# Searching crystals that contain titanium for a wanted longitudinal speed of sound

Using MACE-MPA-0 in MACE, candidates among 12 crystals that contain titanium are calculated one by one until one has a longitudinal speed of sound within 0.2 km/s of 8.4 km/s.

Known volumes per atom of the candidates, from earlier calculations, are listed below.

\begin{tabular}{lr}
\hline
candidate & volume per atom (Å³) \\
\hline
BaTiNi2Sb2 (R3m) & 23.043 \\
Hf2Ti2N3 (R3m) & 12.047 \\
TiRuMo2N4 (P3m1) & 9.807 \\
SrCaTi2O6 (Fm-3m) & 12.014 \\
TiIn3O6 (R3) & 12.636 \\
Ti2MnZnO6 (R3) & 11.068 \\
ZrTiC2 (P4/mmm) & 11.921 \\
TiNbAl2Co2Pt2 (Pmmm) & 14.184 \\
TiNb4N5 (I4/mmm) & 10.696 \\
TiAl2W (Cmmm) & 15.636 \\
TiSiO4 (I-4m2) & 10.335 \\
Ti2ZnAg (P4/mmm) & 16.492 \\
\hline
\end{tabular}

For crystals that contain titanium, earlier results suggest that a larger volume per atom mostly comes with a lower longitudinal speed of sound. The candidates are picked with this in mind.

Starting with ZrTiC2, the result is 9.1 km/s. Above the target: a larger volume per atom is needed, and TiNbAl2Co2Pt2, at 14.184 Å³, gives 5.2 km/s. Next comes Hf2Ti2N3, whose volume per atom of 12.047 Å³ is nearest to 12.327 Å³, where a straight line through the last two results reaches the target. It gives 6.1 km/s. Below the target: a smaller volume per atom is needed, and SrCaTi2O6, at 12.014 Å³, gives 8.5 km/s. Match found. The search is complete after four runs.